We sought the strain along [0001] under uniaxial stress at which Sc2InN3 (P-3m1) had a minimum optical phonon frequency of 126.90 cm⁻¹, within 0.80 cm⁻¹, and answered the question with r2SCAN in the unnamed code. No settings other than -2, -1, 0, +1 and +2 % could be used for the runs.

The first run, at 0 %, gave 123.53 cm⁻¹. As the result lay below the target and the direction was not yet known, a second run was made at -2 %. This gave 131.00 cm⁻¹. The last two runs, joined by a straight line, pointed to about -0.9 %. The next run was therefore made at -1 %, the nearest setting available, and gave 127.31 cm⁻¹. This lay within the tolerance of the target, and the search ended there after three runs.